### The volume per atom of AlGa7As8 (Cm) as a function of biaxial strain in the (100) plane

Our task is to find the biaxial strain in the (100) plane that brings the volume per atom of AlGa7As8 (Cm) to 23.123 Å³, within 0.070 Å³. Each trial is a calculation with PET-OMAD-S, run in UPET. Runs can only be made at -2, -1, 0, +1 and +2 %.

At 0 %, the starting point, the value comes out as 22.750 Å³. Here the result is too low. Since stretching a crystal usually gives it more volume, we can tell where to look rather than guess. The next run uses +2 %, and it yields 23.451 Å³.

A straight line through the last two runs reaches the target at about +1.1 %. The nearest available setting is +1 %, which gives 23.097 Å³. The result lies within the tolerance, so no further runs are needed.